Here's the question. At what biaxial strain in the (110) plane does the mean nearest-neighbour distance of BaTiO3 (P4mm) reach 2.0849 Å, within 0.0005 Å? We answer it with PET-OMat-S calculations in UPET. We can't pick any setting we like. We can run at -2.4, -1.6, -0.8 and 0 %, and only there.

We start at −1.6 %. That gives 2.0887 Å. The last value was too high. We know stretching a crystal usually moves its atoms apart. That tells us the side to search. −2.4 % is next, and it gives 2.0849 Å. This one is within the tolerance. So we are finished. It took two runs.